InCuW2O8 (C2/c): adjusting the biaxial strain in the (100) plane to reach a given strain normal to the plane

Our question concerns InCuW2O8 (C2/c): what biaxial strain in the (100) plane brings its strain normal to the plane to 2.658 %, give or take 0.200 %? To find out, we run PBEsol calculations in VASP 6.6.1. The set of possible settings is fixed: runs can be made at -2.4, -1.2, +1.2 and +2.4 %, but not at any other value.

We begin with a run at +2.4 %, which gives −2.413 %. Our current result is too low, and we know that a crystal that is stretched in a plane usually gets thinner across it. This tells us which side of the range to search, and the next run, with +1.2 %, gives −1.234 %. A linear estimate from the last two runs puts the target at roughly −2.8 %. The nearest setting available is −2.4 %, which gives 2.565 %. This meets the target of 2.658 % within the tolerance, and the search is complete.